Reaching a target density of states near the Fermi level in Tb (hcp) by varying the pressure

We want the pressure at which Tb (hcp) has a density of states near the Fermi level of 5.678 states/eV per atom. A deviation of up to 0.050 states/eV per atom is acceptable. The calculations use PBEsol in VASP. Only the settings 0, 2, 4 and 6 GPa are open to us.

At 2 GPa, the first run yields 6.041 states/eV per atom.

The value lies above the target. One point does not fix the direction. So we try 4 GPa next, which gives 5.699 states/eV per atom. The target was 5.678 states/eV per atom. This result lies within the tolerance, so we stop after two runs.